Finding the biaxial strain in the (11-20) plane that gives GaN (wurtzite) a target mean nearest-neighbour distance

Search for GaN (wurtzite): at what biaxial strain in the (11-20) plane is the mean nearest-neighbour distance equal to 1.9210 Å, within 0.0020 Å? Each run is a Tersoff calculation in LAMMPS 22 Jul 2025. Runs are available only at -3.6, -2.4, -1.2 and 0 %.

Run 1 at -3.6 % gives 1.9084 Å. The value so far is too low. Since stretching a crystal usually moves its atoms apart, the next setting is -2.4 %. It gives 1.9222 Å. That is close enough to 1.9210 Å. Search done after two runs.